We search 9 crystals that contain titanium for an effective hole mass of 1.5 mₑ, allowing 0.1 mₑ. The candidates are calculated one after another with r2SCAN+rVV10, using the unnamed code. The geometry of each crystal was taken from a previous relaxation with PBEsol.

The band gap of the candidates, from earlier calculations, is as follows.

```
candidate           band gap (eV)
Sr2TiGeO6 (P-3m1)           2.908
Zr2TiPb3O9 (Amm2)           3.047
Zr2TiSn3O9 (Amm2)           2.189
HfTiSi4N8 (Pm)              2.291
Zr2Hf2TiO10 (R-3m)          2.412
Zr2TiGe3O9 (Amm2)           2.698
Sr3Zr2TiO9 (Cmmm)           3.020
Ti2SnPbO6 (P4/mmm)          1.456
ZrTi3O8 (Pmm2)              3.203
```

The choice is guided by earlier results for crystals that contain titanium, in which a larger band gap mostly comes with a larger effective hole mass.

Our first choice is Zr2TiPb3O9, and its effective hole mass is 0.6 mₑ. To bring the value up, we pick a crystal whose band gap is larger: ZrTi3O8, at 3.203 eV. The result is 1.5 mₑ. Since this result lies within the tolerance, this crystal is the one sought.